The question is at which strain along [001] under uniaxial stress the minimum direct gap of SiO2 (Fddd) reaches 5.543 eV, within 0.005 eV. Calculations with PBEsol in VASP answer it. Runs could be performed at 0, +1.2, +2.4 and +3.6 % and at no other settings.

The initial run at 0 % yields 5.601 eV. The value from the first run, made at an extreme setting, exceeds the target. With the search thus confined to one side, +1.2 % follows and gives 5.576 eV. A straight line through the last two runs reaches the target at about +2.8 %. The nearest available setting, +2.4 %, gives 5.543 eV. This lies within the tolerance, and the search ends after three runs.